Search for a target density among crystals that contain lithium

Calculations with PBE in the unnamed plane-wave code, made for one candidate at a time, are used to identify which of 12 crystals that contain lithium has a density of 2.69 g/cm³, within 0.20 g/cm³. The table below gives the mean atomic mass of each candidate, which is available in advance.

\begin{tabular}{lrr}
\hline
candidate & structure & mean atomic mass (u) \\
\hline
Li3H2 & P-62m & 4.6 \\
LiBiO & P6\_3/mmc & 77.3 \\
LiAl2O3 & R32 & 18.2 \\
LiCuCl3 & P6\_3/mmc & 35.4 \\
LiPb2 & Pn-3m & 140.4 \\
LiTaBe2N3 & Fmm2 & 35.4 \\
Li3ZrN2 & R-3m & 23.3 \\
LiP2 & P6\_422 & 23.0 \\
LiV & P4/mmm & 28.9 \\
CsLi2 & P-6m2 & 48.9 \\
Li3NiPd & Pm-3m & 37.2 \\
LiTaBe2N3 & P4/mmm & 35.4 \\
\hline
\end{tabular}

Earlier results for crystals that contain lithium show that those with a higher mean atomic mass mostly have a higher density, and this guides the choice.

For the first candidate, LiBiO, the density comes out as 7.62 g/cm³.

A lower mean atomic mass is needed after this high result, and Li3H2, at 4.6 u, is calculated next, giving 0.72 g/cm³.

A linear estimate puts the target at a mean atomic mass of about 25.4 u. Of the remaining crystals, Li3ZrN2 is nearest, at 23.3 u, and it yields 2.64 g/cm³.

That crystal meets the target of 2.69 g/cm³, and the search stops here.